The aim is to find the pressure at which Ti2SnPb3O9 (Cmmm) has a lattice parameter a of 5.574 Å, within 0.002 Å. The lattice parameter a is calculated with PBEsol in VASP. The available settings are restricted to 0, 1.5, 3 and 4.5 GPa.

The first run, at 0 GPa, gives 5.620 Å.

The current value is too high. Since pressure usually shortens the lattice parameters, the next run moves to 3 GPa, which gives 5.589 Å.

A straight line through the two latest results gives about 4.5 GPa. The nearest setting that can be used is 4.5 GPa. It gives 5.574 Å.

The value is within the tolerance. The search ends.